Which of these 15 crystals of four elements has a bulk modulus of 242.31 GPa? We accept anything within 8.00 GPa and check candidates one by one with LDA calculations in VASP 6.6.1. The table below lists the volume per atom for each candidate, taken from earlier calculations.

\begin{tabular}{lrr}
\hline
candidate & structure & volume per atom (Å³) \\
\hline
ScTaSi2O8 & I-4m2 & 10.17 \\
BaGaO2F & P4/mmm & 12.35 \\
YSc2AlN4 & P2/m & 11.15 \\
Ti2NiPtGe2 & P-4m2 & 15.67 \\
ZnIn2Se2S2 & Cmm2 & 24.12 \\
Sc2AlInN4 & Pmmm & 10.64 \\
Mg2ZnCdO4 & P3m1 & 12.47 \\
LuTaSi2O8 & I-4m2 & 10.61 \\
CsPbBr2Cl & P4/mmm & 37.10 \\
Au2HgSiTe4 & I-42m & 29.61 \\
Ga2In2SbP3 & Cmm2 & 24.09 \\
Sr2ZrSnO6 & Fm-3m & 13.42 \\
ZnCdSn2O6 & R3 & 11.83 \\
Ba2HfPbO6 & P4/mmm & 14.62 \\
SrNbSeO2 & P4/mmm & 16.72 \\
\hline
\end{tabular}

For crystals of four elements, earlier results suggest that a larger volume per atom mostly goes with a lower bulk modulus. That tells us which candidate to try.

Our first choice is CsPbBr2Cl, and we get 26.83 GPa.

With the value below the target, BaGaO2F is tried next for its smaller volume per atom of 12.35 Å³. The result is 152.29 GPa.

As the result falls short of the target, ScTaSi2O8, with a smaller volume per atom of 10.17 Å³, is calculated next and gives 247.04 GPa.

That matches the target of 242.31 GPa, and we can stop after three runs.